The task was to find a crystal with a band gap of 2.05 eV, within 0.20 eV, among 10 crystals that contain zinc. Calculations used LAK in VASP, one crystal after another. A prior relaxation with PBEsol supplied the crystal structures. The table below lists the known mean atomic mass of each candidate.

```
candidate             mean atomic mass (u)
Zn2AlGa2InO8 (Pm)                     38.6
ZnTe (zinc blende)                    96.5
Zn2Hg4Te3Se3 (Pm)                    129.4
ZnF2 (rutile)                         34.5
TiZn3 (Cu3Au type)                    61.0
MgZnSeS (I2_12_12_1)                  50.2
ZnAl4CdO8 (F-43m)                     29.6
Mn3Zn4Fe (P4/mmm)                     60.3
Na2Zn2CS (P4mm)                       36.8
Mg2Zn3CdO6 (R3)                       37.8
```

Among crystals that contain zinc, a higher mean atomic mass had mostly gone with a smaller band gap in earlier results. We used this to choose.

The first candidate was Zn2Hg4Te3Se3. Its band gap came out as 0.00 eV. That was too low. So a crystal with a lower mean atomic mass came next: ZnTe, with 96.5 u. It gave 2.17 eV. This crystal met the target of 2.05 eV. The search ended.